The task is to find which of 11 crystals of three elements reaches a linear thermal expansion coefficient at 300 K of 30.87 ×10⁻⁶/K ±1.00 ×10⁻⁶/K. Candidates are run one by one with PBEsol in Quantum ESPRESSO 7.5. The bulk modulus of every candidate is already known from previous calculations:

```
candidate     structure  bulk modulus (GPa)
HfTiB4             Pmmm                 262
GaAlP2             P3m1                  87
GaAl3As4          P-4m2                  72
Na2LiPb           F-43m                  20
Mg4GePb          P4/mmm                  45
Zr2HfN3          I4/mmm                 276
Sc3AlN4            Imm2                 175
Al2PN              R-3m                 151
MgPtSb     half-Heusler                 102
Sc4Cu3Ag          Im-3m                  99
Ni3PtSi8          Pm-3m                 156
```

For crystals of three elements, previous calculations show bulk modulus and linear thermal expansion coefficient at 300 K mostly moving in opposite directions: a higher bulk modulus, a smaller linear thermal expansion coefficient at 300 K. The choice follows from that.

The first candidate is MgPtSb, with a linear thermal expansion coefficient at 300 K of 11.33 ×10⁻⁶/K. Fell short. Next, Na2LiPb, whose bulk modulus is lower at 20 GPa, gives 39.86 ×10⁻⁶/K. Joining the last two results by a straight line, the target falls at a bulk modulus of about 46 GPa. Next is Mg4GePb, at 45 GPa: 17.35 ×10⁻⁶/K. The search stops here with no candidate found. Both the data so far and the guiding rule point to a bulk modulus between 20 GPa and 45 GPa. No untried crystal has one in that range. The closest after three runs was the value for Na2LiPb, 39.86 ×10⁻⁶/K.